**Locating a wanted volume per atom among crystals that contain indium**

Which of the 10 crystals that contain indium reaches a volume per atom of 23.6 Å³, within 0.8 Å³, follows from calculations with PBEsol in the unnamed code, run for one candidate at a time.

The following table lists the mean atomic mass of each candidate, which is already known.

| candidate | structure | mean atomic mass (u) |
|---|---|---|
| LiInO2 | R-3m | 38 |
| In6Se7 | P2_1/m | 96 |
| AlInCO | P3m1 | 42 |
| YScInN3 | I4mm | 48 |
| InBP2 | P3m1 | 47 |
| Al2In4P3N3 | Cm | 54 |
| In2S3 | I4_1md | 65 |
| Ga2In2BiSbAs2 | Pm | 106 |
| In6Sb5P | Pmm2 | 111 |
| ScGa2InO6 | P-3m1 | 40 |

Among crystals that contain indium, a higher mean atomic mass mostly goes with a larger volume per atom, according to earlier results. The search uses this to choose candidates.

1. The search starts with InBP2, whose volume per atom comes out at 17.7 Å³.
2. Since the value lies below the target, the search picks In2S3, whose mean atomic mass of 65 u is higher. It gives 30.1 Å³.
3. A straight line through the last two results puts the target at a mean atomic mass of about 56 u. Among the remaining candidates, Al2In4P3N3 comes nearest (54 u) and gives 18.0 Å³.

The search ends without a match. The results so far and the rule that guides the search place the wanted crystal at a mean atomic mass between 54 u and 65 u, but no untried candidate falls in that range. The closest result belongs to Al2In4P3N3, at 18.0 Å³.